**Density of states near the Fermi level of ZrNi (Cmcm) as a function of thickness of a film with (010) faces**

This memo describes a search for the thickness of a film with (010) faces at which ZrNi (Cmcm) has a density of states near the Fermi level of 0.77 states/eV per atom, with a tolerance of 0.01 states/eV per atom. The calculations use r2SCAN in VASP 6.6.1. Only the following settings can be evaluated: 4.9, 9.9, 14.8 and 19.7 Å.

The first run, at 14.8 Å, gives 0.74 states/eV per atom. Since the result falls short of the target and the direction is not yet known, a further run is made at 19.7 Å, giving 0.70 states/eV per atom. The last step went in the wrong direction, so the next run is made at 4.9 Å, on the other side. It gives 0.93 states/eV per atom. The target falls between the runs at 4.9 Å and 14.8 Å. The next run is therefore placed at 9.9 Å and gives 0.77 states/eV per atom. The result agrees with the target of 0.77 states/eV per atom within the tolerance, so no further runs are needed.